The task: find among 12 films with (010) faces one whose electron affinity is 3.313 eV, within 0.050 eV. I worked through the candidates one at a time with PBEsol in GPAW.

Here is the band gap of each candidate, as found in earlier calculations.

```
candidate         crystal structure             film  band gap (eV)
AlIn2P3(010)                     Cc            6.1 Å           0.53
In6Sb2AsP3(010)                  Cm            6.5 Å           0.44
BiF3(010)                      Pnma            7.2 Å           4.40
Al4Sb3As(010)                    Cm            8.6 Å           0.74
Al2GaP3(010)                   Imm2           17.4 Å           1.07
B4PN3(010)                       Cm            6.8 Å           2.00
Sn2Sb2Te4Se(010)                 Cm            6.1 Å           0.50
LiAsSe2(010)                     Cc           13.5 Å           0.60
Al3As2P(010)                     Cc           17.9 Å           0.87
SiGe(010)                      Imm2  5.9 Å, H-capped           1.32
Si2P2S(010)                  Cmc2_1            9.4 Å           1.14
Al5As4P(010)                     Cm            6.0 Å           0.26
```

Among films with (010) faces, earlier results suggest that a larger band gap mostly goes with a smaller electron affinity. That gave me a way to choose.

The first candidate is Sn2Sb2Te4Se(010), and its electron affinity comes out as 3.760 eV. The value is too high, so the next candidate has a larger band gap: SiGe(010), at 1.32 eV, giving 3.338 eV. With this, the search is over: this crystal is the one I was after.